Search among crystals of two elements for a target minimum direct gap

I looked among 11 crystals of two elements for a minimum direct gap of 3.4 eV, within 0.1 eV. The minimum direct gap was calculated for one candidate after another, with HSEsol in the unnamed plane-wave code. The structures used here were relaxed beforehand with rVV10. I already had the mean atomic mass for each candidate, as given below.

| candidate | mean atomic mass (u) |
|---|---|
| CrCl3 (R-3) | 40 |
| ScCl3 (R-3) | 38 |
| WO2 (R3m) | 72 |
| WSe2 (R3m) | 114 |
| BP (P6_3/mmc) | 21 |
| WTe2 (R3m) | 146 |
| FeCl3 (R-3) | 41 |
| WS2 (R3m) | 83 |
| SnS2 (CdI2 type) | 61 |
| GeCl2 (CdI2 type) | 48 |
| BN (P6_3/mmc) | 12 |

For crystals of two elements, earlier results indicate that a higher mean atomic mass mostly goes with a smaller value of minimum direct gap, and I chose the candidates with this in mind. I started with BN, which gives 4.8 eV. Too high, so I looked for a higher mean atomic mass and took GeCl2 (48 u). The result is 3.4 eV. The candidate GeCl2 gives 3.4 eV and meets the target of 3.4 eV, after two runs.